I have 15 crystals that contain caesium to choose from and want one with a minimum direct gap of 4.846 eV, within 0.200 eV. The minimum direct gap is calculated with PBEsol in GPAW 26.7.0, candidate by candidate. The geometries were fixed in advance by a relaxation with PBE, and these calculations used them as they were. I do not need to calculate the mean atomic mass. It is known for all candidates and listed here.

| candidate | mean atomic mass (u) |
|---|---|
| CsAu3PCl (P3m1) | 131.71 |
| Cs2Pb2I3F3 (Pmm2) | 111.79 |
| CsSbF6 (R-3) | 46.08 |
| CsAu2I3 (Cmcm) | 151.26 |
| Cs2NaLaCl6 (Fm-3m) | 64.04 |
| Cs5AuSb2 (R-3m) | 138.13 |
| Cs2SrPbCl6 (P4/mmm) | 77.33 |
| CsAu3AsCl (P3m1) | 139.03 |
| Cs2YAgCl6 (Fm-3m) | 67.53 |
| CsHf2InO6 (P4/mmm) | 70.07 |
| CsKBr2 (R-3m) | 82.95 |
| Cs2NaYF6 (Fm-3m) | 49.17 |
| Cs2CdFeGe6N6 (Fm-3m) | 59.62 |
| Cs2TlBiBr6 (Fm-3m) | 115.86 |
| CsAgO (I4/mmm) | 85.59 |

Earlier results for crystals that contain caesium show that those with a higher mean atomic mass mostly have a smaller minimum direct gap. I use this to guide my choice. I begin the search with Cs2TlBiBr6 and obtain a minimum direct gap of 1.614 eV. To bring the value up, I go to a crystal with a lower mean atomic mass: Cs2CdFeGe6N6 (59.62 u). It gives 1.609 eV. With Cs2CdFeGe6N6 the value moved the wrong way, which shows that the mean atomic mass is not the only thing that matters. The search goes on. Since the value is too low, I choose a crystal with a lower mean atomic mass, namely CsSbF6 at 46.08 u. Its result is 4.881 eV. That matches the target of 4.846 eV, and I stop after three runs.